Screening crystals that contain germanium for a chosen maximum zone-centre phonon frequency without LO shift

I looked among 11 crystals that contain germanium for a maximum zone-centre phonon frequency without LO shift of 657.58 cm⁻¹, within 30.00 cm⁻¹. The maximum zone-centre phonon frequency without LO shift was calculated for one candidate after another, with MACE-MPA-0 in MACE. Earlier calculations give the volume per atom of all candidates, as listed below.

```
candidate      structure  volume per atom (Å³)
NbWSi2Ge2           Amm2                14.883
Ir2SiGe           P2_1/m                15.137
Mn2Al2GaGe          P4mm                14.943
Cu4Hg2GeSnO8        Amm2                13.753
PtIrSiGe          Pmc2_1                15.514
GeO2              P6_222                16.765
Ni4Ir4Si5Ge3          Pm                13.960
La2Mn3Ir3Ge4        P2/m                17.708
ZnGeN2              P3m1                12.078
SrGeN2            P4/nmm                14.315
Sc4HfSi2GeO14         Cm                12.844
```

For crystals that contain germanium, earlier results indicate that a larger volume per atom mostly goes with a smaller value of maximum zone-centre phonon frequency without LO shift, and I chose the candidates with this in mind.

I started with Mn2Al2GaGe, which gives 302.05 cm⁻¹.

Too low, so I looked for a smaller volume per atom and took Sc4HfSi2GeO14 (12.844 Å³). The result is 994.86 cm⁻¹.

A straight line through the last two results puts the target at a volume per atom of about 13.866 Å³. Of the remaining candidates, Ni4Ir4Si5Ge3 comes nearest, at 13.960 Å³. It gives 390.95 cm⁻¹.

A straight line through the last two results puts the target at a volume per atom of about 13.467 Å³. Of the remaining candidates, Cu4Hg2GeSnO8 comes closest (13.753 Å³), and it gives 650.88 cm⁻¹.

This crystal is the one I was looking for.